Finding a crystal with a specified formation energy among crystals that contain copper

This search looks for a formation energy of -0.941 eV/atom, within 0.050 eV/atom, among 11 crystals that contain copper. Each candidate is calculated in turn with PBEsol in Quantum ESPRESSO 7.5.

For guidance, the known mean atomic mass of each candidate appears below.

```
candidate,mean atomic mass (u)
Al4Cu (I4/mmm),34
In2Cu2TeS3 (C2),73
Al4NiCu2Ir (Pmm2),61
CuAgHgGeS4 (Ama2),72
Co3Cu2Ru (Pmmm),67
Al6CuRu2 (C2/m),48
ZnCuSn2O6 (R3),46
GaNiCu (P3m1),64
Na2NbCuO4 (P-6m2),33
CuSbSeO (R3m),70
MgCu3O4 (Pm),35
```

Earlier results for crystals that contain copper show that a higher mean atomic mass mostly goes with a higher formation energy. This trend guides the choice of candidates.

We compute GaNiCu first and obtain -0.055 eV/atom.

The value lies above the target, so we move to a lower mean atomic mass. MgCu3O4 has 35 u and gives -0.968 eV/atom.

It matches -0.941 eV/atom within the tolerance. The search ends after two runs.